**Finding the biaxial strain in the (0001) plane that gives NiPdO2 (R-3m) a chosen in-plane stress**

This section finds the biaxial strain in the (0001) plane at which NiPdO2 (R-3m) has an in-plane stress of 1.76 GPa, within 0.30 GPa. The runs use LDA in VASP 6.6.1. The calculations cover only the settings -1, -0.5, +0.5 and +1 %.

The first setting is +1 %. It gives 3.25 GPa. The result so far is too high. Since more stretching needs more tensile stress, the next setting is -0.5 %. It gives -1.74 GPa.

By a linear estimate from the last two runs, the target lies at about +0.55 %. The next run is at +0.5 %, the closest setting. It gives 1.66 GPa. This is within the tolerance. The search ends here.